### Search among crystals that contain carbon for a chosen shear modulus

PET-OMat-S calculations in UPET are used to find, among 15 crystals that contain carbon, one with a shear modulus of 138.3 GPa. A result within 5.0 GPa counts as a match. Candidates are calculated one by one.

Earlier calculations give the formation energy of each candidate. They are listed below.

| candidate | structure | formation energy (eV/atom) |
|---|---|---|
| NbCr2Al2MoC2 | P3m1 | -0.254 |
| NbV3C4 | Pm-3m | -0.418 |
| Zr3Hf3C2N2 | R-3 | -1.097 |
| Ta6AlSiC4 | P-6m2 | -0.592 |
| TaMoC2 | P4/mmm | -0.246 |
| Nb2GaC | P6_3/mmc | -0.552 |
| Zr7HfC8 | C2/m | -0.926 |
| ZrHfSiC | P4/mmm | -0.388 |
| SiSnC | C2/m | 0.476 |
| TaNbC2 | Pmm2 | -0.186 |
| Zr2VC3 | Immm | -0.645 |
| SiGe3Sn3C | R3m | 0.329 |
| Zr3TaC4 | R-3m | -0.878 |
| HfTi2C2N | I4mm | -1.194 |
| HfSi3Ge2C2 | P3m1 | 0.156 |

The choice is guided by earlier results for crystals that contain carbon. In these, a higher formation energy mostly comes with a lower shear modulus. The first run is for SiGe3Sn3C. Its shear modulus is 32.0 GPa. Too low. Zr2VC3 is chosen next for its lower formation energy of -0.645 eV/atom. The result is 153.6 GPa. Linear estimate from the last two results: formation energy of about -0.522 eV/atom. Nearest remaining candidate: Nb2GaC, at -0.552 eV/atom. Result: 96.8 GPa. The result is below the target. The next candidate should have a lower formation energy. Ta6AlSiC4, at -0.592 eV/atom, gives 137.5 GPa. This crystal is the one sought. The search ends.